**Screening crystals of two elements for a target maximum instantaneous d-shell moment**

Which of 15 crystals of two elements reaches a maximum instantaneous d-shell moment of 1.62 μB, within 0.04 μB? Candidates are calculated one after another with PBEsol+DMFT in w2dynamics. The calculations used structures previously relaxed with r2SCAN. The DMFT results are for the paramagnetic state at 600 K.

Earlier calculations give the maximum lasting d-shell moment for each candidate:

| candidate | structure | max. lasting moment of a d shell (μB) |
|---|---|---|
| NiC | Cmcm | 0.087 |
| V3Sn | Pm-3n | 0.400 |
| NiGe | P6/mmm | 0.056 |
| RhMo3 | Pm-3n | 0.151 |
| Mn5C2 | C2/c | 0.701 |
| PtMo3 | Pm-3n | 0.136 |
| Ti4Al3 | P6/mmm | 0.160 |
| CoGe | P2_13 | 0.124 |
| V3Rh5 | Amm2 | 0.530 |
| TiZn | CsCl type | 0.197 |
| CoN | zinc blende | 0.282 |
| InFe5 | Cmmm | 2.317 |
| In2Rh | antifluorite | 0.035 |
| Mo2C | P-31m | 0.080 |
| MnFe | P4/mmm | 0.661 |

Among crystals of two elements, a larger maximum lasting d-shell moment has mostly gone with a larger maximum instantaneous d-shell moment in earlier results. The search uses this to choose candidates. First run: InFe5, giving 2.62 μB. To bring the value down, Mn5C2 (maximum lasting d-shell moment 0.701 μB, so smaller) is tried: 2.13 μB. The value is too high. NiGe, whose maximum lasting d-shell moment is smaller at 0.056 μB, gives 0.98 μB. Linear estimate: maximum lasting d-shell moment near 0.415 μB. The nearest remaining candidate, V3Sn at 0.400 μB, gives 1.96 μB. A straight-line estimate gives a maximum lasting d-shell moment of about 0.281 μB. Of the remaining candidates, CoN at 0.282 μB is nearest. Result: 1.64 μB. The target is met within the tolerance, and this crystal ends the search.